The question was at which biaxial strain in the (001) plane the band gap of ZrHf3O8 (P1) reaches 4.59 eV, within 0.01 eV. We answered it with SCAN calculations in VASP 6.6.1. We did not relax the structures again. They had been relaxed earlier with r2SCAN. The possible settings were -1.5, -0.75, 0, +0.75 and +1.5 %, and runs were restricted to these.

The first run, at -0.75 %, gave 4.65 eV. Because the value was too high and one run gave no direction, we made a second run at +0.75 %. It came out at 4.54 eV. A linear estimate from the last two runs gave about +0.07 %. At 0 %, the nearest available setting, the result was 4.59 eV. This was within the tolerance, so the search ended after three runs.

Below, the runs described so far are listed in the order they were carried out.

```
strain (%)  band gap (eV)
-0.75                4.65
0.75                 4.54
0                    4.59
```